### Finding the share of Ag replaced by Na that sets the reflectance at 589 nm of AlAg2BS4 (I-4)

For AlAg2BS4 (I-4), the share of Ag replaced by Na is changed until the reflectance at 589 nm is 19.00 %, within 0.30 %. All runs are done with PBEsol (shifted to the DSH gap) in VASP. Only the values 0, 25, 50, 75 and 100 % can be sampled in the calculations.

We start at 25 %. The result is 17.33 %. The value is too low. A second run, at 0 %, is needed to see which way to go. It gives 18.83 %. The result is within the tolerance, so the search stops. In total we made two runs.